Suppose we need a crystal with a Young's modulus of 430.0 GPa, within 20.0 GPa, from a set of 10 crystals that contain titanium. Calculations with optB88-vdW in CP2K are done for one candidate after another. Earlier calculations provide the mean nearest-neighbour distance of each candidate, and we list these values here.

| candidate | mean nearest-neighbour distance (Å) |
|---|---|
| HfTiCl8 (P2) | 2.3150 |
| SrTiO3 (cubic perovskite) | 2.1299 |
| TiSeS (P3m1) | 2.4757 |
| TiSe2 (CdI2 type) | 2.5712 |
| TiRu (CsCl type) | 2.6647 |
| TiTaC2 (P4/mmm) | 2.2014 |
| TiC (rock salt) | 2.1692 |
| TiCl4 (P2/c) | 2.2586 |
| HfTiC2 (P4/mmm) | 2.2492 |
| ZrTiS4 (P-3m1) | 2.5111 |

Since earlier results for crystals that contain titanium show that a larger mean nearest-neighbour distance mostly goes with a lower Young's modulus, this trend serves as a guide in the search.

A first calculation for TiTaC2 yields a Young's modulus of 515.9 GPa. Since the result is too high, we move to HfTiCl8, whose mean nearest-neighbour distance of 2.3150 Å is larger. Its result is 24.7 GPa. A straight line through the last two results puts the target at a mean nearest-neighbour distance of about 2.2213 Å. Of the remaining candidates, HfTiC2 comes nearest with 2.2492 Å, and it gives 431.2 GPa. This is the crystal that was sought, so the search ends here.